# Which of the crystals of space group P3m1 has the wanted elastic constant C12

Which of 10 crystals of space group P3m1 has an elastic constant C12 of 48 GPa, within 4 GPa? The elastic constant C12 is calculated for one candidate at a time. The calculations use PET-MAD-S 1.6 in UPET.

We start from known values. Earlier calculations give the mean nearest-neighbour distance of all candidates, listed here.

```
candidate,mean nearest-neighbour distance (Å)
AlGa5P2N4,2.009
LiCuIBr,2.526
GaInP2,2.412
Hf2TiC2N,2.232
In6PN5,2.188
GaInSb2,2.706
NbWSiC,2.308
Al3B3PN5,1.701
GaInAs2,2.520
Zn5Hg3SeS7,2.384
```

Earlier results cover crystals of space group P3m1. In them, the elastic constant C12 is mostly lower where the mean nearest-neighbour distance is larger. This helps decide which candidate to try. Hf2TiC2N is calculated first. The result is 122 GPa. The value is too high. The next crystal, GaInSb2, has a larger mean nearest-neighbour distance: 2.706 Å. It gives 30 GPa. A linear estimate from the last two results gives a mean nearest-neighbour distance of about 2.613 Å. LiCuIBr is nearest among those left. Its mean nearest-neighbour distance is 2.526 Å, and it gives 29 GPa. The result for LiCuIBr moved away from the target. This goes against the rule of thumb. So the mean nearest-neighbour distance is not all that counts. The search goes on. As the result falls short of the target, the search turns to a crystal with a smaller mean nearest-neighbour distance, namely Zn5Hg3SeS7 (2.384 Å), and obtains 49 GPa. This crystal meets the target of 48 GPa. The search is complete.